The target was an ionisation energy of 5.040 eV, within 0.030 eV. The candidates were 12 sheets that contain indium. I calculated one at a time, with PBE+D3(BJ) in GPAW. Earlier calculations give the mean nearest-neighbour distance for each candidate:

| candidate | form | mean nearest-neighbour distance (Å) |
|---|---|---|
| In2PBr | single layer | 2.66 |
| Ga3In3Te2Se4 | single layer | 2.57 |
| Ga2In4TeSe5 | single layer | 2.60 |
| Ga5InTe6 | single layer | 2.59 |
| InSbTe2Se | 2 layers | 2.92 |
| GaIn3Se3S | 2 layers | 2.55 |
| GaInSeS | turned 180°, Se over a hollow | 2.51 |
| GaIn2Se3 | 2 layers | 2.56 |
| In3Se2S | 2 layers | 2.59 |
| GaInTe2 | single layer | 2.69 |
| InTe | parallel, Te over In | 2.82 |
| GaInTeSe | single layer | 2.63 |

Earlier results help here. For sheets that contain indium, those with a larger mean nearest-neighbour distance mostly show a lower ionisation energy. So the mean nearest-neighbour distance guides the search.

I started with GaInTeSe, which gave 5.469 eV.

That is too high, so I picked a crystal with a larger mean nearest-neighbour distance: InTe, at 2.82 Å. It gave 5.041 eV.

This one fits, so I stopped here.